At which thickness of a film with (10-10) faces would the surface energy of NbSiC2 (P6_3mc) come to 1.740 J/m², within 0.008 J/m²? This was determined by LDA calculations in GPAW. The workflow allowed runs at 5.5, 8.2, 11 and 13.7 Å and at no other settings.

Starting at 5.5 Å, the calculated value was 1.901 J/m².

A value that was too high came from the first run, which had used the setting at the end of the range. The search therefore continued with 8.2 Å on the only side left, and this run gave 1.819 J/m².

Since the last step had not gone far enough, the next run went on to 11 Å. It gave 1.755 J/m².

The last step had gone the right way but not far enough, so the next run was made at 13.7 Å, further on. It gave 1.736 J/m².

This was within the tolerance of the target, and the search ended after four runs.

For reference, the runs described above are listed below in the order in which they were made.

| thickness (Å) | surface energy (J/m²) |
|---|---|
| 5.5 | 1.901 |
| 8.2 | 1.819 |
| 11 | 1.755 |
| 13.7 | 1.736 |